Searching crystals with the zinc-blende structure for a target lattice parameter a

Among 14 crystals with the zinc-blende structure, we seek one whose lattice parameter a is 5.453 Å, to within 0.060 Å. Runs in VASP 6.6.1 with HSE06 give the lattice parameter a candidate by candidate. The following list shows the mean atomic mass, known for all candidates.

```
candidate  mean atomic mass (u)
HgS                      116.33
ZnSe                      72.18
InAs                      94.87
ZnS                       48.72
HgSe                     139.78
CuI                       95.22
BP                        20.89
CuCl                      49.50
CdSe                      95.69
InP                       72.90
WC                        97.93
PtSe                     137.03
AuW                      190.41
CdTe                     120.00
```

Earlier results on crystals with the zinc-blende structure guide the selection. Where the mean atomic mass is higher, the lattice parameter a is mostly larger as well.

The search begins with CdSe, whose lattice parameter a is 6.152 Å. The result exceeds the target. We move to a lower mean atomic mass and pick CuCl (49.50 u), which gives 5.437 Å. This crystal is the one the search looks for, and the search ends after two runs.